Among 11 films that contain antimony, the search is for one with an ionisation energy of 4.855 eV within 0.050 eV, using PBE calculations in VASP, one candidate at a time. For each candidate, the mean nearest-neighbour distance is already known from earlier calculations:

```
candidate         crystal structure   film  mean nearest-neighbour distance (Å)
AlInSbAs(11-20)                 R3m  6.5 Å                                2.601
Al3Sb2As(11-20)                P3m1  8.6 Å                                2.574
Ge2BiSbTe5(010)                  Cm  9.3 Å                                2.825
AlGaSbAs(11-20)                 R3m  6.3 Å                                2.530
Al4SbAs2P(11-20)                R3m  4.1 Å                                2.406
CuSbS2(010)                    Pnma  9.6 Å                                2.311
CoSbO4(100)                   I-4m2  3.9 Å                                1.905
CaZn2Sb2(10-11)               P-3m1  3.5 Å                                2.787
Na3Sb(110)                    Fm-3m  5.3 Å                                3.102
Al4SbAs3(11-20)                 R3m  8.3 Å                                2.489
In3SbP2(11-20)                 P3m1  4.4 Å                                2.572
```

Among films that contain antimony, a larger mean nearest-neighbour distance has mostly gone with a lower ionisation energy in earlier results. The choice of candidates follows this trend. First in line is CoSbO4(100), whose ionisation energy is 6.148 eV. This is too high, so a crystal with a larger mean nearest-neighbour distance is next: Al4SbAs2P(11-20), with 2.406 Å. It gives 5.571 eV. Drawing a straight line through the two latest results gives a mean nearest-neighbour distance of about 3.028 Å. Among the remaining crystals, Na3Sb(110) (3.102 Å) is nearest, with a result of 2.992 eV. The last two results, joined by a straight line, point to a mean nearest-neighbour distance near 2.599 Å. Next is AlInSbAs(11-20), whose mean nearest-neighbour distance of 2.601 Å is closest, and it gives 4.922 eV. Since the result is above the target, the next candidate has a larger mean nearest-neighbour distance. The choice is CaZn2Sb2(10-11) (2.787 Å), which gives 4.303 eV. Here the screening comes to an end with no hit. The rule behind the search, together with the results so far, calls for a mean nearest-neighbour distance between 2.601 Å and 2.787 Å, and the list of untried candidates holds none in that range. With 4.922 eV, the value for AlInSbAs(11-20) was the closest.